Problem: find the share of Si replaced by Ge at which the formation energy of Si3P4 (P6_3/m) reaches 0.2435 eV/atom within 0.0080 eV/atom. The formation energy is calculated with PBE in CP2K 2026.2. The set of permitted settings is restricted to 0, 33.3, 66.7, 83.3 and 100 %.

Run 1: at 0 %, result 0.0861 eV/atom. With 66.7 %, the next run gives 0.1917 eV/atom. This setting was chosen because the first run, made at the outermost available setting, gave a value below the target, which leaves settings on one side only.

From the last two runs a linear estimate gives about 99 %, so the next run is at 100 %, the nearest setting to it. It returns 0.2381 eV/atom. The result lies within the tolerance, so the search ends here.